A target band gap among crystals that contain aluminium

Calculations with HSE03 in the unnamed plane-wave code are run on one candidate at a time to find which of 16 crystals that contain aluminium has a band gap of 7.057 eV, within 0.200 eV. Structural relaxation was done in a separate, earlier step with PBE, and the values here were computed on the resulting structures. For every candidate, the mean atomic mass is known in advance and is listed in the following table.

| candidate | structure | mean atomic mass (u) |
|---|---|---|
| Al2In3P5 | R3m | 55.33 |
| AlAsO4 | I-4 | 27.65 |
| Al2In3As5 | R3m | 77.30 |
| AlGa3In3BN8 | Cm | 43.97 |
| ScAlP2 | P3m1 | 33.47 |
| AlCuSiSe4 | I-4 | 62.07 |
| AlPO4 | P3_121 | 20.33 |
| AlIn2N3 | R3 | 49.77 |
| AlGa2N3 | R3 | 34.74 |
| YSc4AlN6 | C2 | 31.65 |
| Sc2AlBiO6 | R3 | 42.19 |
| AlInP2 | R3m | 50.94 |
| Al3InSb4 | R3m | 85.35 |
| AlInP2 | P3m1 | 50.94 |
| YAl3Ga2N6 | P3m1 | 32.78 |
| Al2Ga2AsP3 | Amm2 | 45.16 |

For crystals that contain aluminium, earlier results show that the mean atomic mass and the band gap mostly move in opposite directions, with a higher mean atomic mass usually meaning a smaller band gap. This pattern guided which candidates were tried. Calculating Sc2AlBiO6 first yields a band gap of 3.418 eV. The result is too low. A crystal with a lower mean atomic mass is chosen next, namely AlPO4, with 20.33 u, and the calculation gives 7.159 eV. This crystal is therefore the one the search was looking for, found after two runs.